**Which of the crystals that contain molybdenum reaches a target formation energy**

Candidates from a set of 11 crystals that contain molybdenum are calculated one at a time with PET-OMAD-S+D3(BJ) in UPET 0.3.1, until one shows a formation energy of −0.541 eV/atom within 0.020 eV/atom.

The following table gives the mean atomic mass of each candidate, available before the search.

| candidate | mean atomic mass (u) |
|---|---|
| Mo4Te2Se5S (Pm) | 88.8 |
| Mo4Te3Se2S3 (Pm) | 85.1 |
| Mo4TeSe4S3 (Cm) | 77.0 |
| WMo3S8 (Imm2) | 60.7 |
| WMoSe4 (P-6m2) | 99.3 |
| WMoTe3S (Pmn2_1) | 115.8 |
| MoTeSe (Pm) | 100.8 |
| Mo4Te5S3 (Pm) | 93.2 |
| W2Mo2Te5SeS2 (Pm) | 111.7 |
| Mo4TeSe4S3 (Pm) | 77.0 |
| WMoTeSe2S (Pm) | 99.6 |

We rely on earlier results for crystals that contain molybdenum, in which a higher mean atomic mass mostly accompanies a higher formation energy, to select among the candidates.

Starting with W2Mo2Te5SeS2, we find a formation energy of −0.398 eV/atom. The value exceeds the target, and we choose MoTeSe, whose mean atomic mass is lower at 100.8 u. It gives −0.459 eV/atom. The straight line through the last two results meets the target at a mean atomic mass of about 86.1 u, so Mo4Te3Se2S3, with 85.1 u, comes next. It gives −0.666 eV/atom. A linear estimate from the last two points suggests a mean atomic mass near 94.6 u. The closest remaining candidate is Mo4Te5S3, at 93.2 u, giving −0.533 eV/atom. With this result, the search finds the crystal that matches the target of −0.541 eV/atom.